The question was at which pressure the band gap of ZnAlGaS4 (I-4) reaches 2.934 eV, within 0.004 eV. We answered it with PBEsol calculations in VASP. Only the settings 0, 0.5, 1 and 2 GPa were available for the runs.

The search began at 0 GPa. The result was 2.848 eV.
After the first run at the end of the range gave too low a value, the only settings left were on one side of it. We ran 0.5 GPa next. The result was 2.877 eV.
A straight line through the last two runs reached the target at about 1.48 GPa. The nearest available setting was 1 GPa, which gave 2.902 eV.
Following a straight line through the last two points, the target should be reached near 1.64 GPa. We used 2 GPa, the nearest available setting, and obtained 2.933 eV.
It lay within the tolerance, and the search stopped there.

Below, the runs described so far are listed in the order they were carried out.

| pressure (GPa) | band gap (eV) |
|---|---|
| 0 | 2.848 |
| 0.5 | 2.877 |
| 1 | 2.902 |
| 2 | 2.933 |